## Volume per atom of InN (wurtzite) as a function of biaxial strain in the (10-10) plane

For InN (wurtzite), the biaxial strain in the (10-10) plane is varied until the volume per atom lies within 0.030 Å³ of 15.727 Å³. The volume per atom at each setting is calculated with PET-OMat-S in UPET. Runs are available only at -3, -2, -1 and 0 %.

We begin at 0 % and obtain 16.087 Å³.

The result so far is too high. Since stretching a crystal usually gives it more volume, the next run uses -1 %, which gives 15.897 Å³.

The last two results, joined by a straight line, point to about -1.9 %. We run the nearest available setting, -2 %, and obtain 15.713 Å³.

This is within the tolerance, and the search ends.